Here we ask which of 13 crystals that contain chromium comes within 0.200 g/cm³ of a density of 10.192 g/cm³. Calculations with PET-OMAD-S in UPET are run for one candidate after another. The mean atomic mass of the candidates is already available and is listed here.

```
candidate   structure  mean atomic mass (u)
Cr2WMoN4         P3m1                    55
Cr3W            Fm-3m                    85
Cr3Ge           Pm-3n                    57
TiCrC2           R-3m                    31
VMn4Cr2W         R-3m                    70
CrW3O12            Cm                    50
Cr3Mo           Fm-3m                    63
CrIn6O12          R-3                    49
CrW2O9           Cmmm                    47
CrWMoTeS12         P4                    53
NbCrN          P4/nmm                    53
Cr3Os           Pm-3n                    87
CrN           WC type                    33
```

We can use what earlier results tell us about crystals that contain chromium. In these, the ones with a higher mean atomic mass mostly also have a higher density, and this steers the search. The search opens with CrN, whose calculated density is 7.011 g/cm³. We are too low, which points to a crystal with a higher mean atomic mass. With 55 u, Cr2WMoN4 fits, and it gives 10.226 g/cm³. So this crystal is the one we were searching for, and we can stop here.